Biaxial strain in the (0001) plane needed to reach a target density in NbMo3N4 (P-6m2)

Using PET-OMat-S in UPET 0.3.1, we determine at which biaxial strain in the (0001) plane the density of NbMo3N4 (P-6m2) comes to 8.79 g/cm³, within 0.01 g/cm³. The data set covers the settings -0.5, 0, +0.5 and +1 % and no others.

The first run, at −0.5 %, gives 8.86 g/cm³. Because stretching a crystal usually lowers its density, a result that is too high tells us which side to search on. The next run uses 0 % and gives 8.80 g/cm³. This is within the tolerance, so the search ends here.